Screening sulfur vacancies for a target defect formation energy

Out of 11 sulfur vacancies, one is sought whose defect formation energy equals 3.28 eV within 0.08 eV. The defect formation energy is computed candidate by candidate with rev-vdW-DF2 in VASP. The maximum shift of a host atom of every candidate is known from earlier calculations. The following table collects these values.

```
candidate   crystal structure                                      defect  max. shift of a host atom (Å)
Mo2SeS3                 P-6m2   S vacancy (site 1 of 3), cell of 35 atoms                          0.084
PtSn2Se2S4              P-3m1  S vacancy (next to 3 Pt), cell of 35 atoms                          0.114
TiSnSeS3                 P3m1   S vacancy (site 2 of 6), cell of 35 atoms                          0.721
Mo4Se3S5                 P3m1   S vacancy (site 1 of 5), cell of 35 atoms                          0.091
Ti2SeSO                 P-6m2   S vacancy (6-fold site), cell of 29 atoms                          0.091
MnNiP2S6                   C2   S vacancy (site 2 of 3), cell of 29 atoms                          0.328
WMo3Se4S4                  Pm   S vacancy (site 4 of 4), cell of 23 atoms                          0.039
W2SeS3                   P3m1   S vacancy (site 2 of 3), cell of 23 atoms                          0.062
PtSnSe2S2                P3m1  S vacancy (next to 3 Sn), cell of 23 atoms                          0.603
GeSnSeS                    Pm  S vacancy (next to 3 Ge), cell of 31 atoms                          0.548
Ga3InS4                  P3m1   S vacancy (site 4 of 4), cell of 31 atoms                          0.139
```

For sulfur vacancies, the defect formation energy has mostly decreased as the maximum shift of a host atom increased in earlier results. The choice of the next candidate follows this pattern.

The search starts with the S vacancy in MnNiP2S6, which gives 1.17 eV. The target lies above this value. The next crystal should have a smaller maximum shift of a host atom, and the S vacancy in WMo3Se4S4, at 0.039 Å, is chosen. Its result is 3.41 eV. A straight line through the last two results puts the target at a maximum shift of a host atom of about 0.056 Å. Of the remaining candidates, the S vacancy in W2SeS3 comes nearest, with 0.062 Å. It gives 3.46 eV. The result for the S vacancy in W2SeS3 moved away from the target, against the rule of thumb. The maximum shift of a host atom is therefore not all that counts. The search goes on. Since the result is too high, a candidate with a larger maximum shift of a host atom is chosen. The S vacancy in PtSn2Se2S4 has a maximum shift of a host atom of 0.114 Å and gives 2.28 eV. The last two results define a straight line that meets the target at a maximum shift of a host atom near 0.070 Å. The candidate the S vacancy in Mo2SeS3, with 0.084 Å, comes closest. The calculation gives 3.28 eV. This is the crystal that was looked for. No further candidate needs to be examined.